Among 13 crystals of space group Imma, one with a Debye temperature of 272.44 K, within 10.00 K, is sought. Each candidate gets its own PET-OMat-S calculation in UPET 0.3.1.

Candidates with their known mean atomic mass:

<table>
<tr><th>candidate</th><th>mean atomic mass (u)</th></tr>
<tr><td>CoCu</td><td>61.24</td></tr>
<tr><td>MgFePd</td><td>62.19</td></tr>
<tr><td>NbVC2</td><td>41.97</td></tr>
<tr><td>LaAlRu</td><td>88.99</td></tr>
<tr><td>TiVW</td><td>94.22</td></tr>
<tr><td>CeCoRu</td><td>100.04</td></tr>
<tr><td>ZnSiH6</td><td>12.44</td></tr>
<tr><td>AlPtPb</td><td>143.09</td></tr>
<tr><td>ZnSnH6</td><td>23.77</td></tr>
<tr><td>KPbBi</td><td>151.76</td></tr>
<tr><td>KPbP</td><td>92.42</td></tr>
<tr><td>ZnGeH6</td><td>18.01</td></tr>
<tr><td>TiSnS4</td><td>49.14</td></tr>
</table>

The choice follows earlier results for crystals of space group Imma: those with a higher mean atomic mass mostly have a lower Debye temperature.

A first calculation for NbVC2 gives 771.97 K. Since the value is too high, KPbBi is tried next for its higher mean atomic mass of 151.76 u. It gives 84.67 K. To raise the result, the next crystal has a lower mean atomic mass: CeCoRu, at 100.04 u. Its calculation gives 144.73 K. That is below the target, so the next candidate should have a lower mean atomic mass: MgFePd, whose mean atomic mass is 62.19 u. It gives 345.82 K. Following a straight line through the last two results, a mean atomic mass of about 76.00 u should fit. LaAlRu, with 88.99 u, is the nearest remaining and gives 268.46 K. Found after five runs: this crystal is within the tolerance of the target value.